A search over crystals that contain aluminium for a chosen effective hole mass

We search 11 crystals that contain aluminium for an effective hole mass of 0.68 mₑ, allowing a deviation of 0.06 mₑ. The calculations, one candidate at a time, use LDA in CP2K. Earlier calculations already give the band gap for each candidate, as listed in the following table.

| candidate | structure | band gap (eV) |
|---|---|---|
| Y2AlInN4 | P2/m | 1.385 |
| Al2Ga2Sb3As | R3m | 0.377 |
| Al2GaAsP2 | P3m1 | 1.315 |
| ScAlB2N4 | Pm | 1.920 |
| AlCuI3Br | Cm | 0.427 |
| Zn2AlAgS4 | I-42m | 1.790 |
| AlGaCdTe4 | I-4 | 1.255 |
| ScAlGaInN4 | Cm | 1.802 |
| AlGa2As3 | P3m1 | 0.758 |
| AlPO4 | Pnma | 5.683 |
| Al2Ag2Se3S | C2 | 1.289 |

The choice of candidates is guided by earlier results for crystals that contain aluminium, in which a larger band gap mostly comes with a larger effective hole mass.

The calculation for Al2GaAsP2, our first candidate, yields 0.27 mₑ.

That falls short of the target, so we move to ScAlGaInN4, which has a larger band gap of 1.802 eV. The calculation gives 0.59 mₑ.

A straight line through the last two results puts the target at a band gap of about 1.939 eV. Nearest remaining: ScAlB2N4 (1.920 eV), which gives 1.70 mₑ.

After three runs, the search ends without a match. Judging by the results so far and the rule that guided the search, the crystal we want should have a band gap between 1.802 eV and 1.920 eV, yet none of the untried candidates falls in that range. The closest result was that of ScAlGaInN4, at 0.59 mₑ.